A lattice parameter a of 3.5928 Å, within 0.0050 Å, is targeted for Ni (fcc) by varying the share of Ni replaced by Cu. All runs were made in LAMMPS 22 Jul 2025 with MEAM. The available settings are limited to 0, 25, 50, 75 and 100 %.

A first calculation was made at 0 %, giving 3.5214 Å. 25 % was taken next, giving 3.5444 Å. This follows because the first run, made at an extreme setting, was too low, so only settings on one side were left. A straight line through the last two runs reaches the target at about 78 %. The nearest available setting is 75 %, which gives 3.5907 Å. The result is close enough to the target of 3.5928 Å, and three runs were needed in total.